# Finding the share of Ga replaced by Al that gives Ga3InO6 (Cm) a desired density

To find out which share of Ga replaced by Al gives Ga3InO6 (Cm) a density of 4.476 g/cm³, within 0.070 g/cm³, we carry out a series of PBE calculations in Quantum ESPRESSO. Calculations are available only at the following settings: 0, 33.3, 66.7 and 100 %.

We begin at 33.3 % and obtain 5.470 g/cm³.

The value is above the target, but a single run does not show the direction, so we try 0 % next and obtain 5.878 g/cm³.

Going in the opposite direction, to 66.7 %, gives 4.924 g/cm³, since the last step had led away from the target.

From a linear estimate based on the last two runs, the target should be reached near 98 %. The closest setting we can use is 100 %, and it yields 4.450 g/cm³.

That is close enough to the target of 4.476 g/cm³, and the search stops.